Which of these 10 films that contain vanadium has a surface energy of 3.472 J/m², within 0.080 J/m²? To find out, I calculate the surface energy for one candidate at a time with r2SCAN in the unnamed code. Here is the mean nearest-neighbour distance of each candidate, as known from earlier calculations:

```
candidate	crystal structure	film	mean nearest-neighbour distance (Å)
VW3(010)	Cmmm	6.7 Å	2.65
TiVSi4(010)	Amm2	7.0 Å	2.44
VWN2(100)	Imm2	5.6 Å	2.02
TiVSi2Ge2(110)	F222	4.1 Å	2.41
VTl2CS(11-20)	P-6m2	3.5 Å	2.29
V8Pt(101)	I4/mmm	5.7 Å	2.42
Mg4VO5(001)	I4/m	6.4 Å	2.09
VMoC(100)	I-4m2	6.2 Å	2.02
Na3VO4(100)	I-42m	10.0 Å	1.90
ScVO4(101)	I4_1/a	13.2 Å	1.78
```

In earlier results for films that contain vanadium, the ones with a larger mean nearest-neighbour distance were mostly also the ones with a higher surface energy, and that guided the order of the search.

First came VWN2(100). Its surface energy came out at 2.859 J/m². The result lies below the target. The next candidate was Mg4VO5(001), with a larger mean nearest-neighbour distance of 2.09 Å, and it gave 1.139 J/m². Against the rule of thumb, Mg4VO5(001) took the result further from the target. So the mean nearest-neighbour distance is only part of the picture, and the search continues. Since the result is below the target, I moved to a larger mean nearest-neighbour distance and took VW3(010) (2.65 Å), which gave 3.522 J/m². With 3.522 J/m², VW3(010) meets the target of 3.472 J/m². In all, this took three runs.